## Finding the pressure that gives Re3B (Cmcm) a set lattice parameter c

We want the pressure at which the lattice parameter c of Re3B (Cmcm) reaches 7.12 Å, within 0.01 Å. PET-MAD-S 1.6 calculations in UPET 0.3.1 answer this. Only a fixed set of settings is available: 0, 5, 10, 15 and 20 GPa.

The first run, at 0 GPa, gives 7.29 Å. Here pressure usually shortens the lattice parameters. Our result is too high, so 10 GPa is the sensible next step. It yields 7.19 Å.

We draw a straight line through the last two results. It hits the target near 17.0 GPa. We run at 15 GPa, the closest setting, and get 7.16 Å. Fit a straight line to the last two points. It predicts the target at about 21.7 GPa. At 20 GPa, the nearest setting, we obtain 7.12 Å. The result is within the tolerance, so no further run is needed.

Read the table from top to bottom to follow the runs as they happened.

```
pressure (GPa),c (Å)
0,7.29
10,7.19
15,7.16
20,7.12
```